Finding the pressure that gives CdPbS2 (I4/mcm) a wanted lattice parameter c

The question is which pressure gives CdPbS2 (I4/mcm) a lattice parameter c of 6.772 Å, allowing a deviation of 0.008 Å. I answer it with GPAW 26.7.0, at the r2SCAN level. The available settings are limited to 0, 1.5, 3, 4.5 and 6 GPa. No other settings can be run.

The first run, at 0 GPa, gives 6.863 Å. With the value too high at this point, I use the fact that pressure usually shortens the lattice parameters. Accordingly I run 1.5 GPa next, which gives 6.817 Å.

On a straight line through the last two runs the target lies at about 3.0 GPa, so I go to 3 GPa, the nearest setting on offer. It gives 6.776 Å. The result falls inside the tolerance, and I stop the search at this point.

Below, in order of execution, are all the runs covered in this entry.

\begin{tabular}{lr}
\hline
pressure (GPa) & c (Å) \\
\hline
0 & 6.863 \\
1.5 & 6.817 \\
3 & 6.776 \\
\hline
\end{tabular}